At what strain along [100] under uniaxial stress does the density of Zr5C2N3 (C2/m) come to 6.88 g/cm³, to within 0.01 g/cm³? I looked for it with r2SCAN, run in VASP. The settings available to me are -0.75, 0, +0.75 and +1.5 %, and nothing in between.

Starting at −0.75 %, I got 6.98 g/cm³. The current value is too high. The relevant fact here is that stretching a crystal usually lowers its density. Following it, the next setting is +0.75 %. That run gives 6.92 g/cm³.

Drawing a straight line through the last two points puts the target near +1.75 %. The nearest setting I can use is +1.5 %. It gives 6.89 g/cm³. That is within the tolerance, so the search stops here.